Which of 14 crystals of space group P-6m2 has a maximum zone-centre phonon frequency without LO shift of 187 cm⁻¹, to within 20 cm⁻¹? To find out, the maximum zone-centre phonon frequency without LO shift is calculated for one candidate at a time with PET-MAD-S 1.6 in UPET. The table that follows sets out the volume per atom for each candidate, taken from earlier calculations.

| candidate | volume per atom (Å³) |
|---|---|
| Ba2AuPtAs2 | 26.70 |
| Na6CS | 20.96 |
| Y2TlAs3 | 25.54 |
| HfRuN2 | 10.68 |
| TaNbSi2 | 20.80 |
| ZrTiN2 | 10.79 |
| TiW2CN2 | 10.11 |
| TaNb6C7 | 11.66 |
| Na6PN | 19.64 |
| PtRu9 | 13.70 |
| Ag2SnBi | 23.58 |
| La2Be3Sb4 | 29.71 |
| InAu4Ge | 18.65 |
| NbMo2N3 | 10.28 |

Earlier results for crystals of space group P-6m2 show that those with a larger volume per atom mostly have a lower maximum zone-centre phonon frequency without LO shift, which helps to guide the choice. For TaNb6C7, the first crystal calculated, the maximum zone-centre phonon frequency without LO shift is 598 cm⁻¹. To bring the value down, the next choice has a larger volume per atom: Y2TlAs3, at 25.54 Å³, giving 193 cm⁻¹. With that result, the search has found its crystal, after two runs.